The question addressed here is at which isotropic strain the volume per atom of Ir (fcc) comes to 14.00 Å³, allowing a deviation of 0.06 Å³. Calculations with r2SCAN, run in the unnamed code, are used to answer it. The settings available for runs are -3, -2.5, -2, -1.5, -1, -0.5 and 0 %, and each run uses exactly one of them.

The search begins at 0 %, where the result is 14.21 Å³. The value so far was too high, and since a stretched lattice has more volume per atom, the search moved to -1.5 %, which gave 13.58 Å³. From a straight line through the previous two points, the target should lie at about -0.50 %. The run at -0.5 %, the closest setting available, returns 14.00 Å³. This meets the target of 14.00 Å³ within the tolerance, and the search stopped after three runs in total.

The runs described above are summarised in the table that follows, listed in the order in which they were run.

```
strain (%)  volume per atom (Å³)
0                          14.21
-1.5                       13.58
-0.5                       14.00
```